# The biaxial strain in the (001) plane at which GeSnTeSe (Pm) reaches the wanted band gap

The aim was a band gap of 1.014 eV for GeSnTeSe (Pm), within 0.030 eV, by adjusting the biaxial strain in the (001) plane. All runs were HSE06 calculations in VASP. For the geometries, I used structures that had been relaxed with r2SCAN+rVV10 beforehand. Bear in mind that the only settings available for runs are -1.5, 0, +1.5 and +3 %.

At 0 %, the starting point, the result was 0.829 eV. Too low, then, though from one point there's no telling which way to go. I therefore did a second run at +1.5 %, which came out at 1.030 eV. That falls within the tolerance, so no further runs were needed. Interpolating between the runs, exactly 1.014 eV would be reached at about +1.38 %.